The aim was to find the share of Zn replaced by Be that brings the entropy at 298 K of ZnTe (zinc blende) to 30 J/(K·mol of atoms), within 1 J/(K·mol of atoms). The calculations used PBEsol in VASP. Runs can be performed at 0, 25, 50, 75 and 100 %, and at no other setting.

A first calculation at 50 % yielded 34 J/(K·mol of atoms).

The value was too high, but one run cannot show the direction. We therefore ran a second calculation at 75 % and obtained 30 J/(K·mol of atoms).

This lies within the tolerance of the target value. No further runs are needed.